The goal is a crystal with a density of 5.20 g/cm³, within 0.20 g/cm³. The candidates are 11 crystals of space group P4/mmm. We compute them one after another with SevenNet-l3i5 in SevenNet. We list the candidates together with their known mean atomic masses.

```
candidate	mean atomic mass (u)
Sr2Ti2O5	39.00
MgScHC	20.57
Ti2TaAl3	59.60
Ba2ZrNbO6	55.48
NaSnS2	51.45
LaMg2TaO6	46.45
Cr6IrRuN2	63.33
Mg2AgAu	88.36
CdPbSeS	107.66
La2MnFeO6	48.46
MnFePt6	160.16
```

In earlier results for crystals of space group P4/mmm, a higher mean atomic mass usually accompanies a higher density. Candidates are chosen with this in mind.

1. The search begins with MgScHC. Its density is 2.97 g/cm³.
2. The value lies below the target, so we move to a higher mean atomic mass. Sr2Ti2O5 has 39.00 u and gives 4.82 g/cm³.
3. A straight line through the last two results puts the target at a mean atomic mass of about 42.79 u. Among the remaining candidates, LaMg2TaO6 comes nearest, at 46.45 u. It gives 5.06 g/cm³.

It matches 5.20 g/cm³ within the tolerance. The search ends after three runs.